### Selecting among crystals of space group Pm-3m that contain nitrogen by Young's modulus

Out of 8 crystals of space group Pm-3m that contain nitrogen, one with a Young's modulus of 374.5 GPa is wanted, within 8.0 GPa. The Young's modulus of each candidate is calculated separately, with PBE in VASP. Earlier calculations give the volume per atom of each candidate, as listed below.

```
candidate  volume per atom (Å³)
AlIn3N4                   12.08
Zr3NbN4                   11.79
Ti4CN3                     9.72
Sc4CN3                    11.85
TiGa3N4                    9.96
Ca3GeN                    22.44
Ti4C3N                    10.01
Nb4CN3                    10.90
```

Among crystals of space group Pm-3m that contain nitrogen, a larger volume per atom has mostly gone together with a lower Young's modulus in earlier results, and the search uses this to choose the next candidate.

1. We start with AlIn3N4, which gives 269.2 GPa.
2. The result is below the target. We therefore move to a crystal with a smaller volume per atom, namely Ti4CN3 (9.72 Å³), which gives 489.9 GPa.
3. A straight line through the last two results puts the target at a volume per atom of about 10.95 Å³. Of the candidates left, Nb4CN3 comes nearest, at 10.90 Å³, and it gives 391.1 GPa.
4. A linear estimate from the last two results places the target near a volume per atom of 11.10 Å³. The closest remaining candidate is Zr3NbN4 (11.79 Å³), which gives 373.5 GPa.

The search ends with Zr3NbN4, whose value of 373.5 GPa meets the target after four runs.